**Searching crystals of four elements for a target minimum direct gap**

Calculations with PBE in the unnamed plane-wave code are run on one candidate at a time to find which of 12 crystals of four elements has a minimum direct gap of 2.51 eV, within 0.10 eV.

The table below shows the volume per atom of every candidate, as known from earlier calculations.

| candidate | structure | volume per atom (Å³) |
|---|---|---|
| LiH2ClO | Cmcm | 11.5 |
| AlIn2SbP2 | Imm2 | 27.5 |
| AlGa2InO6 | R3 | 10.4 |
| SiGeN2O | P2_1 | 13.2 |
| Na4Zn4AsP3 | P-43m | 19.8 |
| Y2TaSbO8 | Cm | 13.5 |
| Sc4AlInN6 | C2/m | 11.3 |
| K4VSbO6 | P3 | 18.0 |
| GaIn2BP4 | Pm | 21.0 |
| Y2ScGaN4 | R-3m | 12.7 |
| Li2Nb2PbO7 | I4/mmm | 12.2 |
| AlGa4In3P8 | Pm | 22.8 |

For crystals of four elements, earlier results show that the volume per atom and the minimum direct gap mostly move in opposite directions, with a larger volume per atom usually meaning a smaller minimum direct gap. This pattern guided which candidates were tried. A first calculation, for AlIn2SbP2, returns 0.18 eV. The value falls short, so Na4Zn4AsP3 is calculated next, as its volume per atom of 19.8 Å³ is smaller. This gives 0.29 eV. Being below the target, this calls for a smaller volume per atom. The next candidate is therefore Li2Nb2PbO7, whose volume per atom of 12.2 Å³ leads to 2.22 eV. From a straight line through the previous two points, the target should correspond to a volume per atom of about 11.1 Å³. The candidate nearest to this is Sc4AlInN6, with 11.3 Å³, which gives 1.14 eV. Contrary to the rule of thumb, Sc4AlInN6 took the value further from the target. The volume per atom evidently does not decide the outcome by itself, and the search goes on. Being below the target, this calls for a smaller volume per atom. The next candidate is therefore AlGa2InO6, whose volume per atom of 10.4 Å³ leads to 2.51 eV. That result matches the target of 2.51 eV, so this crystal is the one that was sought.